**A worked example: pressure and the lattice parameter c of La2O3 (P-3m1)**

For La2O3 (P-3m1), we look for the pressure that gives a lattice parameter c of 5.9126 Å (within 0.0100 Å). Calculations with vdW-DF-cx in SIESTA will tell us. The answer must come from the settings we can actually run. Those are 0, 2, 4, 6 and 8 GPa, and only those.

Our starting point is 0 GPa. There the value is 6.0342 Å.

So far the value is too high. Since pressure usually shortens the lattice parameters, the search moves to 4 GPa. That run gives 5.9121 Å.

That meets the tolerance. No further runs are needed.

Between the runs, interpolation places exactly 5.9126 Å near 3.98 GPa.